At which strain along [110] under uniaxial stress does the minimum direct gap of GaPb2SbO6 (P4/mmm) come to 1.94 eV, within 0.01 eV? We answer this with calculations using HSE06@PBE in GPAW. We first relax all structures with PBEsol and then run the calculations on them. The setup permits runs at 0, +0.75, +1.5 and +2.25 %. No intermediate or further settings enter the calculation.

At +0.75 %, the first calculation yields 1.87 eV. This is too low, and one run does not show which way to go, so we make a second run at +1.5 %. It gives 1.80 eV. The last two runs define a line that meets the target at roughly 0.00 %. We take the nearest setting, 0 %, and get 1.94 eV. With this result inside the tolerance around the target of 1.94 eV, the search concludes after three runs.